A search over the biaxial strain in the (110) plane for the mean nearest-neighbour distance of AlAs (zinc blende)

This section determines the biaxial strain in the (110) plane for which AlAs (zinc blende) attains a mean nearest-neighbour distance of 2.46 Å, to within 0.01 Å, using r2SCAN calculations in VASP 6.6.1. The calculations are possible at the settings -2.4, -1.6, -0.8 and 0 % and at no others.

As a starting point, a run at -1.6 % yields 2.43 Å. So far the value is too low. Since stretching a crystal usually moves its atoms apart, the next setting should lie on the side that corrects this, and -0.8 % was chosen. It gave 2.44 Å. The change was in the right direction, though too small, and the setting is therefore taken further, to 0 %. The result is 2.46 Å. This is within the tolerance, and the search ends here after three runs.